A target surface energy among films with (110) faces

Among 15 films with (110) faces, the task is to find a crystal whose surface energy is 1.11 J/m² to within 0.10 J/m². The surface energy is calculated with r2SCAN, in VASP, candidate by candidate. Earlier calculations supply the mean nearest-neighbour distance for the candidates, tabulated here.

| candidate | crystal structure | film | mean nearest-neighbour distance (Å) |
|---|---|---|---|
| SiO2(110) | C222_1 | 8.8 Å | 1.59 |
| CdGeP2(110) | I-42d | 4.0 Å | 2.30 |
| HgTe(110) | zinc blende | 9.2 Å | 2.77 |
| ZnCdPt2(110) | P4/mmm | 4.1 Å | 2.70 |
| SnO2(110) | rutile | 10.1 Å | 2.02 |
| ZnSe(110) | zinc blende | 8.0 Å | 2.40 |
| K2Zn6O7(110) | P4_2/mnm | 7.7 Å | 1.99 |
| LaB6(110) | Pm-3m | 8.8 Å | 1.87 |
| GaSb(110) | zinc blende | 11.0 Å | 2.64 |
| ZrHfSi2(110) | P4/mmm | 8.0 Å | 2.64 |
| AuW(110) | CsCl type | 13.6 Å | 2.75 |
| BAs(110) | zinc blende | 11.8 Å | 2.04 |
| Ac(110) | fcc | 11.7 Å | 3.90 |
| LiPd2Sn(110) | Heusler | 8.9 Å | 2.65 |
| CaB6(110) | Pm-3m | 5.9 Å | 1.84 |

The choice is guided by earlier results for films with (110) faces: where the mean nearest-neighbour distance is larger, the surface energy is mostly lower. Starting with ZnSe(110), the calculated surface energy is 0.42 J/m². The result falls short, so a smaller mean nearest-neighbour distance is tried: K2Zn6O7(110), at 1.99 Å, gives 1.09 J/m². The result is close enough to the target, and the search among crystals stops here.